Of 10 crystals of space group P-43m, which reaches a net spin moment per atom of 0.78 μB, within 0.04 μB? Calculations with PBEsol in the unnamed plane-wave code answer this, one candidate at a time. The table gives the volume per atom of every candidate from earlier calculations.

```
candidate    volume per atom (Å³)
FeCu3S4                     18.14
Mg3Fe3As4                   18.09
FeCu3Se4                    20.00
Fe4N                        10.45
Fe7RhRe4Si4                 11.96
Mn4FeRh7Si4                 12.63
Pa4S7O                      20.76
MnCd3Te4                    32.98
V4Fe7RhSi4                  11.07
Li3CrS4                     25.04
```

Earlier results for crystals of space group P-43m show that a larger volume per atom mostly goes with a smaller net spin moment per atom. This guides the choice of candidates. The search starts with FeCu3S4, which gives 0.38 μB. The result lies below the target, so Fe4N is tried next, as its volume per atom is smaller (10.45 Å³). It gives 1.41 μB. Drawing a straight line through the two most recent results points to a volume per atom of roughly 15.15 Å³. Among the candidates left, Mn4FeRh7Si4 lies closest, at 12.63 Å³, and its calculation returned 1.16 μB. The last two results, joined by a straight line, suggest a volume per atom of about 15.94 Å³. The nearest candidate still available is Mg3Fe3As4 at 18.09 Å³. It gives 0.43 μB. The search found no match. By the results and the search rule, the wanted crystal should have a volume per atom from 12.63 Å³ to 18.09 Å³, and no untried candidate lies in that range. The closest result was 0.43 μB, for Mg3Fe3As4.